Which of 10 crystals that contain selenium has a minimum direct gap of 1.46 eV, within 0.05 eV? The minimum direct gap is calculated with PBE+SOC in SIESTA, one candidate at a time. Relaxation of the structures had been done with PBEsol in advance. Already available for all candidates is the mean atomic mass:

| candidate | structure | mean atomic mass (u) |
|---|---|---|
| Li2Se | antifluorite | 31.0 |
| CdSnSe2 | R3m | 97.3 |
| Mg6TeSe2S3 | Cm | 44.0 |
| Ga4SeS3 | Pm | 56.8 |
| MgCdSe2 | P3m1 | 73.7 |
| Sn4Se3S | P4/mmm | 93.0 |
| Al4SeS3 | Pm | 35.4 |
| Bi2SeO2 | I4/mmm | 105.8 |
| ZnCdSe2 | P3m1 | 83.9 |
| In4SeS3 | Pm | 79.3 |

Earlier results for crystals that contain selenium show that those with a higher mean atomic mass mostly have a smaller minimum direct gap. This trend, which holds for crystals that contain selenium, was used to guide the choice.

Al4SeS3 is calculated first: 1.94 eV.

Since the result is too high, Mg6TeSe2S3 follows, its mean atomic mass being higher at 44.0 u. It gives 2.09 eV.

Departure from the rule of thumb at Mg6TeSe2S3: the result moved away from the target. More than the mean atomic mass is involved. The search is continued. Since the result is too high, Ga4SeS3 follows, its mean atomic mass being higher at 56.8 u. It gives 2.09 eV.

This is too high, so a crystal with a higher mean atomic mass is taken next: MgCdSe2, with 73.7 u. It gives 1.46 eV.

This matches the target within the tolerance, and the search ends with this crystal.